Task: find the share of As replaced by Sb at which Ga2In2As3P (C2) has a volume per atom of 28.68 Å³ ± 0.20 Å³, using PBE in VASP. You can run the calculation at 0, 33.3, 66.7 and 100 %, but at no other setting.

We start at 33.3 % and obtain 27.21 Å³. Too low. With a single point the direction is unknown, so we try 100 %, which gives 30.40 Å³. A straight line through the last two runs reaches the target near 64 %. The nearest available setting is 66.7 %, which gives 28.74 Å³. That meets the target 28.68 Å³ within the tolerance. Search complete after three runs.